Locating the strain along [100] under uniaxial stress at which Sc5AlN6 (C2/m) reached the desired uniaxial stress

The search concerned Sc5AlN6 (C2/m): at which strain along [100] under uniaxial stress would its uniaxial stress be 3.0 GPa, within 0.3 GPa? It was carried out with SevenNet-0+D3(BJ) in SevenNet. Calculations could be performed at -1, -0.5, +0.5 and +1 %, and at these settings alone.

Starting at +0.5 %, the calculation gave 1.5 GPa. The value obtained so far was too low. Since more stretching needs more tensile stress, the next run used +1 %, which gave 3.1 GPa. This lay within the tolerance of the target, and the search ended there after two runs. Between the runs, a value of exactly 3.0 GPa was estimated to lie at about +0.969 %.